Locating a desired value of density among crystals that contain silicon

Among 17 crystals that contain silicon, a crystal with a density of 3.726 g/cm³, within 0.400 g/cm³, was sought by calculating the density of one candidate after another with AM05 in VASP.

The mean atomic mass of each candidate is already known and is listed in the following table.

\begin{tabular}{lrr}
\hline
candidate & structure & mean atomic mass (u) \\
\hline
Si3Ge4Sn & P-43m & 61.7 \\
Ti2VSi3 & Amm2 & 38.5 \\
HfSiGe2O8 & Cmmm & 40.0 \\
SiGe2Pb & P-4m2 & 95.1 \\
SiGe4 & R-3m & 63.7 \\
WSiO4 & Pnc2 & 46.0 \\
Si3Ge5 & P3m1 & 55.9 \\
Si2GeC & Cm & 35.2 \\
Pt4SiGe & P-6m2 & 146.8 \\
SiO2 & C2/c & 20.0 \\
HfSiC2 & R3m & 57.6 \\
TaMoSi & P-62m & 101.7 \\
TaSiGe & I4mm & 93.9 \\
CaCu2Si2 & I4/mmm & 44.7 \\
CrSi & zinc blende & 40.0 \\
SiB6 & Pm-3m & 13.3 \\
Si3GeO8 & Pmmm & 23.7 \\
\hline
\end{tabular}

In earlier results for crystals that contain silicon, the mean atomic mass and the density mostly rise together, and this relation guided which candidate came next. Starting with SiB6, the calculation gives a density of 2.218 g/cm³. The value being too low, the search turns to SiO2, which has a higher mean atomic mass (20.0 u). Its calculated value is 2.108 g/cm³. Against the general tendency, SiO2 lies further from the target, indicating that other factors besides the mean atomic mass play a part. As the value is below the target, Si2GeC is chosen next for its higher mean atomic mass of 35.2 u, and it gives 3.922 g/cm³. This crystal is therefore the one that was sought, and the search ended there.